# The lattice parameter a of Sc2AlGaN4 (R3m) as a function of pressure

This section reports on a search for the pressure at which Sc2AlGaN4 (R3m) attains a lattice parameter a of 3.076 Å, with a tolerance of 0.002 Å. All runs use PBE in VASP. Only the settings 0, 3, 6 and 9 GPa are open to calculation in the present work.

The initial run was made at 0 GPa and produced 3.089 Å. It is established that pressure usually shortens the lattice parameters. Given that the value so far is too high, the next setting to examine is 6 GPa, and its result is 3.061 Å. A linear estimate from the last two results places the target at about 2.8 GPa. The run was made at 3 GPa, the closest setting available, and yielded 3.075 Å. This lies within the tolerance of the target, and the search is concluded after three runs.